**Crystals of space group P4/mmm screened for a given elastic constant C44**

We searched 10 crystals of space group P4/mmm for one with an elastic constant C44 of 131.7 GPa, within 5.0 GPa, calculating the elastic constant C44 of each candidate in turn with PET-OMat-S in UPET 0.3.1.

The table below gives the volume per atom for each candidate, taken from calculations made earlier.

| candidate | volume per atom (Å³) |
|---|---|
| CoPdSi2 | 12.46 |
| Fe5Pd4Pt | 13.83 |
| ZrCrCN | 11.19 |
| Mg6Zn2CN | 16.39 |
| Ni4CuAgSn2 | 14.02 |
| ScAlN2 | 10.21 |
| YAlN2 | 12.22 |
| Al3InN4 | 9.79 |
| Al5CuWMo | 14.78 |
| FeCoNiPt | 12.39 |

The choice of the next candidate followed earlier results for crystals of space group P4/mmm, in which a larger volume per atom was mostly accompanied by a lower elastic constant C44.

CoPdSi2 was taken first, and its elastic constant C44 came out at 17.8 GPa. The value fell short of the target, so the search turned to a crystal with a smaller volume per atom, Al3InN4 at 9.79 Å³. The result was 180.6 GPa. A straight line through the last two results put the target at a volume per atom of about 10.59 Å³. Of the candidates left, ScAlN2 came nearest, at 10.21 Å³, and it gave 186.6 GPa. ScAlN2 did not follow the rule of thumb, and its result ended further from the target. The volume per atom therefore did not fully decide the outcome, and we carried on. Since the value was too high, the next candidate had a larger volume per atom. This was YAlN2, with a volume per atom of 12.22 Å³, and it gave 144.8 GPa. A linear estimate from the last two results placed the target near a volume per atom of 12.85 Å³. The closest remaining candidate was FeCoNiPt (12.39 Å³), which gave 132.5 GPa. This time the target was met: FeCoNiPt gave 132.5 GPa, after five runs in total.